For LaTaPb2O6 (C2/m), the volume per atom is to reach 15.65 Å³, within 0.03 Å³. The biaxial strain in the (001) plane needed for this is found with MACE-MPA-0 calculations in MACE 0.3.16. The available runs are limited to -2.4, -1.2, 0, +1.2 and +2.4 %.

A first run is made at 0 %. The result is 15.83 Å³. So far the value is too high. It is known that stretching a crystal usually gives it more volume. The search therefore moves to −2.4 %, which gives 15.59 Å³. Between −2.4 % and 0 %, the value passes the target. So −1.2 % is tried next. It gives 15.73 Å³. The search ends without a match. −2.4 % and −1.2 % are adjacent settings, and their results bracket 15.65 Å³. Neither is close enough. −2.4 % comes closest, at 15.59 Å³. Between the two, a straight line crosses 15.65 Å³ at about −1.9 %.